To find a maximum zone-centre phonon frequency without LO shift of 436.69 cm⁻¹ within 20.00 cm⁻¹ among 13 crystals of space group P3m1, the candidates are calculated one by one with PBEsol in VASP 6.6.1.

For each candidate, the mean nearest-neighbour distance is known from earlier calculations and is given below.

| candidate | mean nearest-neighbour distance (Å) |
|---|---|
| Hg3TeS2 | 2.5864 |
| Mg6TeSe3S2 | 2.5259 |
| TaMo2CN2 | 2.1723 |
| Li2ICl | 2.4435 |
| MgGePN | 2.0167 |
| Mg3Cd3Se5S | 2.5623 |
| ScIn2N3 | 2.1222 |
| Al2GaAsP2 | 2.3797 |
| AlSbAs2 | 2.6541 |
| Al3P2N | 2.1309 |
| Ni2SeS | 2.1752 |
| Al3NiCu | 2.4253 |
| AlAgS2 | 2.3972 |

Among crystals of space group P3m1, a larger mean nearest-neighbour distance mostly goes with a smaller value of maximum zone-centre phonon frequency without LO shift, according to earlier results. The search makes use of this. For MgGePN, the first candidate, the calculation gives 700.23 cm⁻¹. To bring the value down, the next candidate is Al2GaAsP2, with a larger mean nearest-neighbour distance of 2.3797 Å. Its result is 432.08 cm⁻¹. This crystal matches the target 436.69 cm⁻¹, so the search stops here after two runs.